### Finding a crystal with a wanted effective hole mass among crystals of space group I-4

The question here is which of 8 crystals of space group I-4 has an effective hole mass of 0.421 mₑ, within 0.060 mₑ. The effective hole mass is calculated one candidate at a time with LDA in ABINIT.

The table below lists the band gap of each candidate, taken from earlier calculations.

```
candidate,band gap (eV)
ZnIn2Se4,0.849
ZnGaInTe4,0.893
AlInCu2Te4,0.537
AlGaCdS4,2.409
SrMo2PbO8,2.713
CaMo2PbO8,2.424
ZnAl2Se4,2.208
ZnAlInSe4,1.405
```

Earlier results for crystals of space group I-4 show that those with a larger band gap mostly also have a larger effective hole mass. This was used to guide the choice of candidates. The first candidate is SrMo2PbO8, and its effective hole mass comes out as 1.768 mₑ. The value is too high. The next choice is therefore ZnGaInTe4, which has a smaller band gap of 0.893 eV, and its result is 0.170 mₑ. A straight line through the two latest results points to a band gap near 1.179 eV. The remaining candidate closest to this is ZnAlInSe4 (1.405 eV). The calculation yields 0.283 mₑ. The last two results give a straight line. The target lies at a band gap of about 2.030 eV. Of the candidates left, ZnAl2Se4 is closest (2.208 eV). It gives 0.382 mₑ. Since this lies within the tolerance, this crystal is the one being searched for.